Among 12 crystals of space group Fd-3m, we look for a volume per atom of 28.4 Å³. A deviation of up to 0.6 Å³ is accepted. Candidates are calculated one by one with SevenNet-0, using SevenNet. The table below gives the mean atomic mass of all candidates. These values are known beforehand.

| candidate | mean atomic mass (u) |
|---|---|
| Hf2Sb2O7 | 65 |
| SnS2 | 61 |
| CsW2Se6 | 108 |
| Si3Sb4 | 82 |
| Pb2As2O7 | 61 |
| Pb2Sb2O7 | 70 |
| LiAl | 17 |
| SnSe2 | 92 |
| Ge3P4 | 49 |
| Y2Ti2O7 | 35 |
| Pb2P2O7 | 53 |
| Ta2Sn2O7 | 65 |

We use a trend from earlier results. In crystals of space group Fd-3m, the volume per atom is mostly larger when the mean atomic mass is higher.

For Si3Sb4, the first candidate, the volume per atom is 26.4 Å³. Below the target. Next candidate: SnSe2, with a higher mean atomic mass of 92 u. Result: 28.1 Å³. That matches the target. The search stops here.